Tuning the density of Fe2Ni3Ru3 (Pmmm) by strain along [010] under uniaxial stress

The strain along [010] under uniaxial stress giving a density of 10.055 g/cm³ ± 0.008 g/cm³ for Fe2Ni3Ru3 (Pmmm) is sought. Runs are made with PET-OMat-S in UPET. Calculations can be carried out at -2.4, -1.2, 0, +1.2 and +2.4 % and at no other settings.

The search begins at -1.2 %, which gives 10.093 g/cm³. Because stretching a crystal usually lowers its density, and the value obtained so far is too high, the search was moved to +1.2 %. This run gave 10.037 g/cm³. The last two runs, joined by a straight line, put the target near +0.4 %. At 0 %, the nearest available setting, 10.075 g/cm³ is obtained. No available setting reaches 10.055 g/cm³ within the tolerance. The target falls between the results at 0 % and +1.2 %, two neighbouring settings. Of these, +1.2 % is closer, with 10.037 g/cm³. A linear estimate between the two results places the target at about +0.6 %.